Which of 12 crystals that contain palladium has a formation energy of -0.21 eV/atom, within 0.04 eV/atom? The formation energy is calculated with MACE-MPA-0 in MACE, one candidate at a time. For every candidate, the volume per atom is already available from previous calculations and is listed below.

```
candidate	volume per atom (Å³)
RbInPdO3 (Imm2)	14.912
NiCuPdSn (Pmmm)	14.547
FeNi2Pd (P4/mmm)	12.482
CsRbHgPdI6 (P4_2/mmc)	45.647
Co6NiPd (Pmm2)	11.543
Cu3AgPd2Sn2 (R3m)	16.043
FePd6Pt (P4/mmm)	15.061
NiPdRu2Si4 (Pm)	13.677
Ti5Ni2PdSi8 (Pm)	14.162
PdO (rock salt)	11.538
FeCo2Pd5 (Pm)	14.110
Pd4Se5S3 (R3)	19.386
```

The volume per atom serves as a guide here, since earlier results for crystals that contain palladium show that a larger volume per atom mostly comes with a lower formation energy. The calculation for CsRbHgPdI6, the first candidate, yields -0.91 eV/atom. The result is below the target. We move to a smaller volume per atom and take Pd4Se5S3 (19.386 Å³), which gives -0.23 eV/atom. This is the crystal that was looked for. Total: two runs.